## Selection of a crystal with a given minimum direct gap from a set of crystals that contain aluminium

Calculations with LDA in Quantum ESPRESSO are used to find, among 12 crystals that contain aluminium, a crystal whose minimum direct gap equals 5.055 eV to within 0.100 eV. Only one candidate is calculated at a time. The structures used here were obtained from a previous relaxation with PBEsol.

The following table gives the known mean atomic mass of each candidate.

```
candidate   structure  mean atomic mass (u)
Sc2AlGa3N6       P3m1                 34.18
Al3AsP2          Imm2                 36.30
Sc2AlN3            R3                 26.49
AlIn4N5        I4/mmm                 55.63
Al2GaN3         P-3m1                 27.62
AlGa2Sb3         Imm2                 88.62
AlGa2N3          Immm                 34.74
K4TaAlCl12       R-3m                 43.87
GaAlN2           R-3m                 31.18
ScAl2BiO6          R3                 40.39
ScAlO3           Pnma                 23.99
Li2AlGaO4        C2/m                 21.82
```

Among crystals that contain aluminium, earlier results indicate that the minimum direct gap is mostly smaller where the mean atomic mass is higher. This trend was used in selecting candidates.

For AlIn4N5, the first candidate, the minimum direct gap is calculated to be 1.031 eV. This result is too low, so a crystal with a lower mean atomic mass is taken next: Li2AlGaO4, with a mean atomic mass of 21.82 u. It gives 5.031 eV. This is within the tolerance of the target, 5.055 eV, and this crystal is therefore identified as the one sought. The search ended after two runs.